Pressure needed for a chosen volume per atom in AlInO3 (cubic perovskite)

Target: a volume per atom of 9.45 Å³ for AlInO3 (cubic perovskite), within 0.02 Å³. Setting: pressure. Method: LDA in the unnamed plane-wave code. Runs can be done only at 0, 2, 4, 6 and 8 GPa, and at no other settings.

We start at 0 GPa, which gives 9.63 Å³. The value so far is too high. Since pressure lowers the volume per atom, the next run uses 4 GPa, which gives 9.46 Å³. That falls within tolerance, which finishes the search in two runs.